Setting the mean nearest-neighbour distance of MgAl2GeC (P3m1) through adjustment of the pressure

Using UPET with PET-OMat-S, a series of runs is made to locate the pressure at which the mean nearest-neighbour distance of MgAl2GeC (P3m1) matches 2.2651 Å to within 0.0020 Å. Only the settings 0, 1.5, 3, 4.5 and 6 GPa are available for these runs.

The first run, at 0 GPa, gives 2.2950 Å.
The value so far is too high. Since pressure usually brings the atoms closer together, the next setting lies on the side this indicates, and 3 GPa gives 2.2735 Å.
On a linear estimate from the two most recent runs, the target lies near 4.2 GPa. A run at 4.5 GPa, the nearest available setting, gives 2.2640 Å.
With this the target of 2.2651 Å is met to within tolerance, and no further runs are needed.